To find a crystal among 12 crystals of two elements with a transverse speed of sound of 3.74 km/s (within 0.10 km/s), candidates were calculated one after another at the AM05 level using SIESTA. The mean nearest-neighbour distance of each candidate is known from earlier calculations and is listed in the following table.

```
candidate           mean nearest-neighbour distance (Å)
CdSe (wurtzite)                                   2.661
GeO2 (rutile)                                     1.901
NaPb3 (Cu3Au type)                                3.460
YAs (rock salt)                                   2.880
InN (wurtzite)                                    2.172
CsAu (CsCl type)                                  3.636
NaCd3 (Cu3Au type)                                3.141
FeCo (CsCl type)                                  2.421
NbN (rock salt)                                   2.193
InP (wurtzite)                                    2.562
Ag3Au (Cu3Au type)                                2.883
TiN (rock salt)                                   2.107
```

Earlier results for crystals of two elements show that those with a larger mean nearest-neighbour distance mostly have a lower transverse speed of sound. This guides the choice among the candidates.

1. The first candidate is NaCd3, with a calculated transverse speed of sound of 1.48 km/s.
2. With the result below the target, we turned to NbN, whose mean nearest-neighbour distance of 2.193 Å is smaller, and found 4.05 km/s.
3. On a linear estimate, the target should be met at a mean nearest-neighbour distance near 2.307 Å. FeCo, with a mean nearest-neighbour distance of 2.421 Å, is the nearest of the remaining crystals and gives 3.51 km/s.

The search therefore concludes without finding a suitable crystal. According to the guiding rule and the values obtained so far, the mean nearest-neighbour distance of the wanted crystal should lie between 2.193 Å and 2.421 Å, but every untried candidate lies outside this window. The nearest value, 3.51 km/s, was found for FeCo.